### Search over pressure for a chosen density of Mg2Pb (antifluorite)

The density of Mg2Pb (antifluorite) depends on the pressure, and PBEsol runs in Quantum ESPRESSO are used to find where it reaches 5.669 g/cm³, within 0.030 g/cm³. Calculations can be performed at 0, 1.5, 3 and 4.5 GPa only.

Starting at 1.5 GPa, the run returns 5.512 g/cm³. The current value is too low. Since pressure raises the density, the next run uses 4.5 GPa, which gives 5.847 g/cm³. The linear estimate from the last two runs is about 2.9 GPa. The run at 3 GPa, the closest available setting, gives 5.689 g/cm³. This is within the tolerance of the target, and the search ends after three runs.